Using GFN1-xTB in tblite, the in-plane stress of Ge (P6_3/mmc) is calculated at several values of the biaxial strain in the (0001) plane until it comes to -1.7 GPa, within 0.3 GPa. The calculations are limited to -2.4, -1.2, +1.2 and +2.4 %, and no other settings are possible.

Run 1 is at +2.4 %. It gives 2.9 GPa. The value so far is too high. Since more stretching needs more tensile stress, the next setting should lie on the side that corrects this, so the next run uses -1.2 %. It gives -1.8 GPa. With this, the target -1.7 GPa is met within the tolerance. The search is complete.